## Which of the crystals of space group I-4 has the wanted density

Using SIESTA 5.4.2 with PBE+D3(BJ), the density is calculated for one of 11 crystals of space group I-4 after another, until one comes within 0.09 g/cm³ of 5.37 g/cm³. To guide the choice, the mean atomic mass is known for all candidates:

| candidate | mean atomic mass (u) |
|---|---|
| AlInCu2S4 | 49.64 |
| AlAgSi2N4 | 30.88 |
| Ga2CdTe4 | 108.89 |
| In4Sb2AsP | 101.09 |
| La4MgHgSe8 | 100.88 |
| MgZnHg2Te4 | 125.16 |
| MgZnCdHgTe4 | 114.14 |
| CaLa4HgSe8 | 102.01 |
| BPO4 | 17.63 |
| Cu2ZnSnS4 | 54.93 |
| ZnIn2Se4 | 87.27 |

For crystals of space group I-4, earlier results point to a simple pattern: the mean atomic mass and the density tend to rise together. A higher mean atomic mass mostly means a higher density, and the choice follows from that.

The first crystal calculated is MgZnCdHgTe4. Its density is 5.74 g/cm³. Too high. Moving to a lower mean atomic mass, the next choice is CaLa4HgSe8 (102.01 u), which yields 6.51 g/cm³. CaLa4HgSe8 breaks the rule of thumb, moving away from the target. So the mean atomic mass is only a rough guide, and the search goes on from here. Since the result is above the target, a crystal with a lower mean atomic mass comes next. Cu2ZnSnS4, at 54.93 u, gives 4.60 g/cm³. Since the result is below the target, a crystal with a higher mean atomic mass comes next. ZnIn2Se4, at 87.27 u, gives 5.36 g/cm³. That matches 5.37 g/cm³ within the tolerance, so this crystal is the one sought, found after four runs.